Band gap of Li4TaNb2BiO12 (R3) as a function of strain along [0001] under uniaxial stress

Target: a band gap of 1.889 eV for Li4TaNb2BiO12 (R3), to within 0.020 eV. Variable: strain along [0001] under uniaxial stress. Calculations: PBEsol, the unnamed code. Calculations are available only at -3, -1.5, 0, +1.5 and +3 %.

Run 1: 0 %, result 1.994 eV. This is too high. The direction of the dependence is not yet known, so a second run is made at -3 %. It gives 2.152 eV. By a linear estimate from the two latest runs, the target lies at about +2.0 %. The run is made at +1.5 %, the nearest possible setting, and gives 1.895 eV. This is within the tolerance of the target, and the search ends.